The aim was to find the share of Se replaced by S at which the lattice parameter b of InSbSe (Pm) reached 4.00 Å, within 0.01 Å. Calculations with rev-vdW-DF2 in VASP were used. Runs were possible only at 0, 25, 50, 75 and 100 %.

The first run, at 25 %, gave 4.08 Å. The value was above the target. With a single run the direction was unknown, so a second run followed at 50 %, giving 4.06 Å. The last step went the right way but not far enough, so the next run was at 75 %. It gave 4.03 Å. The direction was right, the step too small. The next run, at 100 %, gave 4.01 Å. The result fell inside the tolerance, so no further runs were made. The search took four runs.